You wanted to know which of the 10 crystals that contain cadmium has a mean nearest-neighbour distance of 2.0193 Å, within 0.0300 Å. Since the mean nearest-neighbour distance has to be calculated for one candidate at a time, I ran them one after another with PBE in CP2K.

The mean atomic mass was known beforehand for all candidates, and I have listed it in the table below.

```
candidate,mean atomic mass (u)
ZnCdSi (P-6m2),69
CdPbSe2 (R3m),119
ZnCdHgSe3 (P3m1),103
CdGeBiN (P3m1),102
MgZn4CdO6 (C2),41
Mn2CdTe3 (P-6m2),101
Cd4TeS3 (Amm2),84
Cd8Te3Se2S3 (Pm),96
CdPtPb (half-Heusler),172
ZnCdW2O8 (P2),56
```

Earlier results for crystals that contain cadmium show that those with a higher mean atomic mass mostly have a larger mean nearest-neighbour distance, and I used this to guide the choice. To begin with I took ZnCdHgSe3, which gave 2.5992 Å. Being too high, the result pointed to a crystal with a lower mean atomic mass. That was MgZn4CdO6, at 41 u, with a result of 2.0223 Å. This is therefore the crystal the search was meant to find, reached after two runs.